The aim is to find the biaxial strain in the (001) plane at which the minimum direct gap of Al4SiGeS10 (Pmn2_1) reaches 2.00 eV, to within 0.01 eV. Calculations with PBE in GPAW 26.7.0 are used for this. Runs can be performed only at -0.8, 0, +0.8 and +1.6 %.

First run: 2.06 eV at 0 %. Too high, but a single run cannot show which way to go. A second run at -0.8 % gives 2.11 eV. Drawing a straight line through the last two results gives about +0.96 %, so the next run is at +0.8 %, the nearest setting. It gives 2.00 eV. The result is close enough to the target, and no further runs are needed.